Among 9 crystals of the CsCl type, I wanted one with a Drude plasma energy of 8.473 eV, to within 0.070 eV. The Drude plasma energy was calculated with SCAN in VASP for one candidate at a time.

The volume per atom of each candidate is already known from earlier calculations, and I list it in the table below.

| candidate | volume per atom (Å³) |
|---|---|
| WMo | 15.6 |
| TaMo | 16.4 |
| AlIr | 13.0 |
| VCr | 12.0 |
| TaW | 16.4 |
| TaNb | 17.7 |
| AlNi | 11.6 |
| ReW | 15.1 |
| AuIr | 15.3 |

In earlier results for crystals of the CsCl type, the Drude plasma energy is mostly higher when the volume per atom is larger. This trend guides the choice.

1. The search starts at AlIr, whose Drude plasma energy is 4.217 eV.
2. That is too low, so next is a crystal with a larger volume per atom: TaNb, with 17.7 Å³. It gives 9.223 eV.
3. Above the target, so I went to a smaller volume per atom. TaW (16.4 Å³) gives 8.425 eV.

This crystal is the match, and the search is finished after three runs.